We want to find the biaxial strain in the (0001) plane at which the maximum zone-centre phonon frequency without LO shift of Si (P6_3/mmc) comes to 640.13 cm⁻¹, to within 1.00 cm⁻¹, and use modified Tersoff calculations in LAMMPS for this purpose. We cannot choose the setting freely, because runs are possible only at -2.25, -1.5, -0.75 and 0 %.

At 0 %, the starting point, the result is 613.73 cm⁻¹. Since the first run, made at the end of the range, gave a value that was too low, every setting that could raise it lies on the same side. We take −1.5 % next and find 632.78 cm⁻¹. Drawing a straight line through the last two results, we expect the target near −2.08 %. We run the closest available setting, −2.25 %, and obtain 640.55 cm⁻¹. This result is close enough to the target of 640.13 cm⁻¹, and the search stops after three runs.